### Search over pressure for a chosen lattice parameter a of Sr2HfSnO6 (P4/mmm)

Search over pressure for Sr2HfSnO6 (P4/mmm): the lattice parameter a should come to 4.09 Å within 0.01 Å. Calculations: PBE, CP2K. The available settings are 0, 1.5, 3 and 4.5 GPa, and no runs can be made at other values.

Run 1 at 0 GPa yields 4.13 Å. The value so far is too high. Since pressure usually shortens the lattice parameters, the next setting is 1.5 GPa, which gives 4.12 Å.

The last step moved toward the target but fell short, so 4.5 GPa is next. It gives 4.09 Å. That lies close enough to the target of 4.09 Å, and the search stops here after three runs.